Goal: find among 9 films with (010) faces one with an ionisation energy of 8.85 eV within 0.10 eV. Candidates are calculated one after another using HSE06@PBE in GPAW 26.7.0. The input structures had been relaxed with PBE first.

The following table gives the band gap of each candidate. All values come from earlier calculations.

| candidate | crystal structure | film | band gap (eV) |
|---|---|---|---|
| ZnCdO2(010) | Pmc2_1 | 12.1 Å | 1.647 |
| NaLiCl2O8(010) | Amm2 | 10.2 Å | 7.393 |
| ZrHf3O8(010) | Cmmm | 10.4 Å | 4.625 |
| Zn2Cd2Hg2Te3Se3(010) | – | 9 Å, Se at the surface | 1.420 |
| AlH3(010) | Pnnm | 3.7 Å | 4.423 |
| Al2O3(010) | Pnnm | 19.4 Å | 4.957 |
| Ge2SnTe3(010) | Cm | 4.3 Å | 0.960 |
| Ga2InN3(010) | Cm | 15.0 Å | 1.657 |
| TlAgTe(010) | Pnma | 7.4 Å | 1.492 |

Earlier results for films with (010) faces show a trend. Those with a larger band gap mostly have a higher ionisation energy. This guides the choice of the next candidate.

AlH3(010) is calculated first. It gives 6.97 eV.

The value is too low, so the search moves to a larger band gap. NaLiCl2O8(010) has 7.393 eV, and its result is 9.00 eV.

The result is above the target. Al2O3(010) has a smaller band gap (4.957 eV) and is tried next. It gives 8.82 eV.

This crystal fits. The search is complete after three runs.